Target: a density of 8.328 g/cm³ for PtS2 (CdI2 type), within 0.005 g/cm³, reached by adjusting the biaxial strain in the (0001) plane. Each run is a PBE+D3(BJ) calculation in VASP. No settings other than -1, 0, +1 and +2 % are available for runs.

First, +2 % is tried, giving 8.226 g/cm³. So far the result is too low. It is known that stretching a crystal usually lowers its density. The next setting was therefore 0 %, which gave 8.303 g/cm³.

A straight line through the two latest results meets the target at about -0.6 %. The setting -1 % is taken as nearest and gives 8.330 g/cm³. With this, the target of 8.328 g/cm³ is matched within the tolerance. The search ends here.